The target is a density of 11.05 g/cm³ (within 0.01 g/cm³) for WMo3N4 (Imm2). Calculations with PET-MAD-S 1.6 in UPET locate the required strain along [001] under uniaxial stress. We considered exclusively the values -3.6, -2.4, -1.2 and 0 %.

Starting from −2.4 %, the result is 10.98 g/cm³. At this stage the result is too low. It is known that stretching a crystal usually lowers its density. The search therefore moves to −3.6 %, which yields 11.05 g/cm³. Agreement with the target of 11.05 g/cm³ is within the tolerance, which concludes the search after two runs.